Target: a minimum direct gap of 1.28 eV for WMoSe4 (P-6m2), within 0.02 eV. The biaxial strain in the (0001) plane is varied. Runs use PBE+D3(BJ) in GPAW. Runs are available only at -1, 0, +1 and +2 %.

The search starts at 0 %. The result is 1.32 eV.

That is too high. One run does not show which way to go. A second run is made at +1 %. It gives 1.22 eV.

Result: no setting found. The target, 1.28 eV, sits between the values for the neighbouring settings 0 % and +1 %. 0 % is nearest with 1.32 eV. A linear estimate places 1.28 eV at about +0.4 %.